### A scan over the strain along [0001] under uniaxial stress to reach a wanted density for Ag3BO3 (R32)

The question here is at which strain along [0001] under uniaxial stress the density of Ag3BO3 (R32) reaches 6.756 g/cm³, within 0.009 g/cm³. We answer it with r2SCAN calculations in VASP. Runs can be done at -2.4, -1.2, 0, +1.2 and +2.4 %, but not at any setting in between or beyond.

The first run, at 0 %, gives 6.803 g/cm³. The value we have is too high, and we know that stretching a crystal usually lowers its density. That points us to +1.2 %. This run gives 6.758 g/cm³. That falls close enough to 6.756 g/cm³, and the search is done.